# Work function across a set of films with (110) faces that contain ruthenium

Which of 16 films with (110) faces that contain ruthenium has a work function of 4.581 eV, within 0.030 eV? The work function is calculated with PBEsol in VASP, one candidate at a time. Values of the mean nearest-neighbour distance for all candidates were available from earlier calculations and are collected below.

| candidate | crystal structure | film | mean nearest-neighbour distance (Å) |
|---|---|---|---|
| MgZrGaRu(110) | F-43m | 9.1 Å | 2.6187 |
| TaAlRu2(110) | P4/mmm | 4.4 Å | 2.5549 |
| Ga2RhRu(110) | Heusler | 6.3 Å | 2.5520 |
| MgZrInRu(110) | P4mm | 6.9 Å | 2.7530 |
| ZrRu(110) | – | 11 Å, Ru at the surface | 2.7351 |
| NbAlRu2(110) | Heusler | 8.7 Å | 2.5784 |
| TiNbAl2Ru(110) | I4mm | 4.3 Å | 2.5602 |
| TiRu2W(110) | P4/mmm | 6.3 Å | 2.5956 |
| Ru2SiGe(110) | P4/mmm | 8.3 Å | 2.4977 |
| Al2CuRu(110) | P4/mmm | 8.6 Å | 2.5334 |
| Al2CoRu(110) | Heusler | 8.2 Å | 2.4863 |
| Fe2NiRu(110) | P4/mmm | 6.3 Å | 2.4284 |
| V2RuMo(110) | Heusler | 4.2 Å | 2.4231 |
| Fe2Ni3Ru(110) | P4/mmm | 7.1 Å | 2.4347 |
| TiAlRu2(110) | Heusler | 4.3 Å | 2.4729 |
| TaVRu2(110) | P4/mmm | 6.2 Å | 2.5643 |

The choice is guided by earlier results for films with (110) faces that contain ruthenium, in which a larger mean nearest-neighbour distance mostly coincides with a smaller work function.

1. We start with Ga2RhRu(110), which gives 4.823 eV.
2. Being above the target, this calls for a larger mean nearest-neighbour distance. MgZrGaRu(110), at 2.6187 Å, gives 3.588 eV.
3. A straight line through the last two results puts the target at a mean nearest-neighbour distance of about 2.5651 Å. Of the remaining candidates, TaVRu2(110) comes nearest (2.5643 Å) and gives 4.771 eV.
4. From a straight line through the two latest results, the target corresponds to a mean nearest-neighbour distance of roughly 2.5730 Å. Among the remaining crystals, NbAlRu2(110) (2.5784 Å) is closest. Its result is 4.579 eV.

The search ends with NbAlRu2(110), whose value of 4.579 eV meets the target after four runs.